Among 11 crystals that contain gold, we look for a formation energy of -0.374 eV/atom, within 0.020 eV/atom. Calculations with PBEsol in VASP 6.6.1 test the candidates one after another.

For every candidate, the mean atomic mass is known in advance:

| candidate | structure | mean atomic mass (u) |
|---|---|---|
| CsRbAgAuCl6 | F-43m | 74 |
| Au2PTe3I2 | Pm | 133 |
| InCu2Au2Bi | I4mm | 141 |
| Al5Co4Au | Cm | 57 |
| CrAu7 | Fm-3m | 179 |
| Ag2AuSn | Pmmn | 133 |
| AlNi6Au | P4/mmm | 72 |
| Zn2CrAu | P4/mmm | 95 |
| Ga2Au4Sn4BiSb | P-42m | 144 |
| BaInAuAs2 | P3m1 | 120 |
| InAgAu2 | P-6m2 | 154 |

A rule from earlier results applies to crystals that contain gold. Those with a higher mean atomic mass mostly have a higher formation energy. So the mean atomic mass guides the choice.

For Zn2CrAu, the first candidate, the calculation gives 0.076 eV/atom. Too high. We move to a lower mean atomic mass and pick Al5Co4Au (57 u). The result is -0.362 eV/atom. The result matches -0.374 eV/atom within the tolerance. The search among the crystals stops here.